## Search over strain along [1-100] under uniaxial stress for a target volume per atom of TiB2 (P6/mmm)

The aim is a volume per atom of 8.515 Å³ for TiB2 (P6/mmm), within 0.010 Å³, and the strain along [1-100] under uniaxial stress needed for it is determined by calculation (PBEsol, the unnamed code). The choice of setting is confined to -2.4, -1.2, 0, +1.2 and +2.4 %, as runs cannot be performed anywhere else.

A first run was made at 0 %, giving 8.371 Å³. Because stretching a crystal usually gives it more volume, a value that is too low indicates on which side the next setting should lie. The run is therefore made with +1.2 %. It gives 8.444 Å³.

A straight line through the last two runs reaches the target at about +2.4 %. The nearest available setting, +2.4 %, was run next and gave 8.518 Å³. As the target is reached within the tolerance, the search is stopped. Three runs were made in all.